**Pressure as a control parameter for the mean nearest-neighbour distance of MgGa2SiO6 (P-6m2)**

For MgGa2SiO6 (P-6m2), the pressure required to bring the mean nearest-neighbour distance to 1.8057 Å, within 0.0005 Å, was established by a series of PET-MAD-S 1.6 calculations with UPET. The search is limited to the values 0, 1.5, 3 and 4.5 GPa, at which calculations can be performed.

The search was started at 0 GPa, where 1.8154 Å was found. The value obtained so far was too high. Since pressure usually brings the atoms closer together, the search moved to 1.5 GPa, which gave 1.8120 Å. A linear estimate from the previous two runs suggests 4.3 GPa. Accordingly, 4.5 GPa was chosen as the nearest available setting, yielding 1.8054 Å. With this value, the target is reproduced within the tolerance, and the search was terminated.